Which of 13 films that contain boron has an ionisation energy of 6.588 eV, within 0.040 eV? We calculate the ionisation energy one candidate at a time with PBEsol in VASP.

For each candidate, the band gap from earlier calculations is listed here.

```
candidate      crystal structure                    film  band gap (eV)
Al2BAsP2(100)               Imm2                   7.3 Å          0.880
InBP2(11-20)                 R3m                   5.4 Å          0.190
Ga4BN5(10-10)                  –  14 Å, B at the surface          1.885
GaCu2BS4(100)                I-4                  10.2 Å          0.957
InBSbN(11-20)                R3m                   3.6 Å          1.325
BPC2(110)                 P222_1                   5.7 Å          0.202
AlInBSb3(010)                 Cm                   4.2 Å          1.097
BN(11-20)               wurtzite                   5.1 Å          3.840
BP(10-10)                      –   8 Å, B at the surface          0.600
BSb(110)             zinc blende                   3.7 Å          0.655
GaBN2(11-20)                P3m1                   8.6 Å          2.131
B3P2N(100)                  Imm2                   9.0 Å          0.998
B2SbAs(11-20)                R3m                   7.1 Å          0.259
```

Earlier results for films that contain boron point to a trend. A larger band gap mostly comes with a higher ionisation energy, so we pick candidates accordingly.

Candidate one: Al2BAsP2(100). Result: 5.587 eV. That's too low, so next is a crystal with a larger band gap: Ga4BN5(10-10), at 1.885 eV. It gives 5.913 eV. The result is below the target, which points to a crystal with a larger band gap. For BN(11-20), with a band gap of 3.840 eV, the value obtained is 6.615 eV. The result is close enough to 6.588 eV, so we have found the crystal we were after.